Calculations with PBE0@PBE in GPAW were used to find the biaxial strain in the (0001) plane that brings the band gap of AlPO4 (P3_121) to 8.43 eV within 0.01 eV. All crystal structures were relaxed beforehand with PBEsol. Calculations are available only at -1.6, -0.8, 0, +0.8 and +1.6 %.

The search starts at +0.8 %, with a result of 8.34 eV. Since the result falls short of the target and one run does not indicate the direction, a second calculation was made at -0.8 %. It yields 8.43 eV. The deviation from the target of 8.43 eV is within the tolerance, and the search ends after two runs.